### Finding the share of In replaced by Al that gives GaIn3N4 (Pm) a target density

At which share of In replaced by Al does the density of GaIn3N4 (Pm) reach 6.8 g/cm³, within 0.1 g/cm³? We answer this with PBEsol calculations in VASP 6.6.1. The available settings are 0, 33.3, 50, 83.3 and 100 %, and no others can be used for a run.

We start at 100 % and obtain 4.0 g/cm³.

With the first run at one end of the range giving too low a value, the search can only continue toward the other end. The next step is 83.3 %, which yields 4.6 g/cm³.

Drawing a straight line through the last two points, we expect the target at about 22 %. At 33.3 %, the nearest setting we can use, the result is 6.1 g/cm³.

From the last two runs, a straight line suggests 10 %. We take the nearest available setting, 0 %, and obtain 6.8 g/cm³.

With this, we are within the tolerance of the target, and no further runs are needed.